The aim is to find the share of Pb replaced by Cd that gives CsPbBr3 (cubic perovskite) a volume per atom of 39.61 Å³, within 0.40 Å³. This is worked out with a series of calculations using r2SCAN in VASP 6.6.1. The choice is limited to the settings that can actually be calculated, namely 0, 25, 50, 75 and 100 %.

At 0 %, the first calculation comes out at 41.84 Å³. The opening run sat at one end of the range of settings, and its value was too high. With only one direction left to explore, we move to 50 %, which produces 37.83 Å³.

The linear estimate from the last two runs is about 28 %. The nearest setting to that is 25 %, and the run there gives 39.82 Å³. That is within the tolerance, so the search ends here after three runs.